Calculations with PBE in VASP 6.6.1 were used to find the strain along [010] under uniaxial stress that brings the transverse strain of Ru2SiGe (P2_1) to 0.3 % within 0.1 %. Within this data set, the setting takes the values -1.6, -0.8, +0.8 and +1.6 % only.

The search starts at -1.6 %, with a result of 0.6 %. Because a crystal that is stretched in one direction usually shrinks across it and the present value is too high, setting +0.8 % was taken next. It gave -0.3 %.

The last two results, connected by a straight line, meet the target at about -0.80 %. At -0.8 %, the closest available setting, the result is 0.3 %. With this result inside the tolerance, the search is complete. It required three runs.